### Density screening of crystals of space group P-6m2 that contain oxygen

Among 8 crystals of space group P-6m2 that contain oxygen, we look for one whose density equals 5.7 g/cm³ within 0.1 g/cm³. VASP calculates the density at the PBE level for one candidate at a time.

We have the mean atomic mass for all candidates in advance, as listed here.

```
candidate,mean atomic mass (u)
ZnBeTeO,54.5
Ta2NbO2,97.4
Sn2TeO2,79.4
Cu3O2,44.5
Sc2GaBiO2,66.8
K2NbO3,36.5
KHf3O2,101.1
La2Zr3O,94.6
```

For crystals of space group P-6m2 that contain oxygen, earlier results link a higher mean atomic mass to a higher density in most cases, and the search follows this trend. The search begins with Ta2NbO2. Its density comes out at 8.5 g/cm³. Above target. Next comes ZnBeTeO, with a lower mean atomic mass (54.5 u), and the result is 5.5 g/cm³. Below target. Next comes Sc2GaBiO2, with a higher mean atomic mass (66.8 u), and the result is 4.8 g/cm³. The value for Sc2GaBiO2 goes the wrong way despite its mean atomic mass. The rule of thumb has limits, and the search carries on. To raise the value, we pick a crystal with a higher mean atomic mass, Sn2TeO2 at 79.4 u. It gives 5.7 g/cm³. That value meets the target, which identifies this crystal and ends the search.